To find out at which pressure the lattice parameter b of Zr2HfGeO8 (Amm2) equals 6.8566 Å to within 0.0020 Å, a series of PBEsol calculations was run in Quantum ESPRESSO 7.5. Only the settings 0, 1.5, 3, 4.5 and 6 GPa were available for the runs.

At 0 GPa, the first calculation gives 6.8919 Å. Physics gives a clear hint here: pressure usually shortens the lattice parameters. With the value too high, the next setting to try was 3 GPa, and it produced 6.8682 Å. From a linear estimate based on the last two runs, the target should be reached at about 4.5 GPa. Running at the nearest available setting, 4.5 GPa, gives 6.8570 Å. This meets the target of 6.8566 Å within the tolerance, which brought the search to an end.